**Finding a target band gap among crystals that contain nitrogen**

The task: among 9 crystals that contain nitrogen, find one with a band gap of 2.447 eV, within 0.070 eV. Each candidate is calculated in turn with PW91 in SIESTA 5.4.2. Each crystal structure was first relaxed with PBE, then used in these calculations.

The table lists the known mean atomic mass of each candidate:

```
candidate     structure  mean atomic mass (u)
Si2GeN4             R3m                  26.4
HfTi2Ta3N6         Pmm2                  75.1
Al2GaInN4            Pm                  36.8
ZrHfN2             C2/m                  74.4
MnMoN2            P-6m2                  44.7
ScInN2             Pmmn                  46.9
ScGaN2             Pmmn                  35.7
Zn4SiGeSn2N8         P1                  44.5
TaWN2             P-3m1                  98.2
```

Among crystals that contain nitrogen, a higher mean atomic mass mostly goes with a smaller band gap. Earlier results show this. We use it to pick the next candidate.

Candidate one is ScInN2. Its calculated band gap is 1.661 eV.

Too low. We move to a lower mean atomic mass and pick Si2GeN4 (26.4 u). The result is 2.483 eV.

The result matches 2.447 eV within the tolerance. The search among the crystals stops here.